Which of the crystals of space group C2/m has the wanted formation energy

Among 9 crystals of space group C2/m, a crystal with a formation energy of -2.9613 eV/atom, within 0.1000 eV/atom, is sought. Each formation energy comes from an r2SCAN calculation in VASP, done one candidate after another. Earlier calculations give the mean nearest-neighbour distance for each candidate, as listed below.

```
candidate,mean nearest-neighbour distance (Å)
CaFeBrO2,2.2117
Ag3BiSe4,2.6829
LiGaSiO4,1.7312
Ge5Se3S2,2.7241
In2O3,2.0903
K2Ag4S3,2.6794
V3MoO8,1.9364
ZrSi3O8,1.8049
Al3InO6,1.8268
```

For crystals of space group C2/m, earlier results indicate that the formation energy is mostly higher where the mean nearest-neighbour distance is larger, which informs the choice of candidate.

1. First, V3MoO8 is calculated, giving -2.5385 eV/atom.
2. Too high. Next comes ZrSi3O8, whose mean nearest-neighbour distance is smaller at 1.8049 Å, and it gives -2.9699 eV/atom.

With the target of -2.9613 eV/atom met within the tolerance, this crystal is the one that was looked for.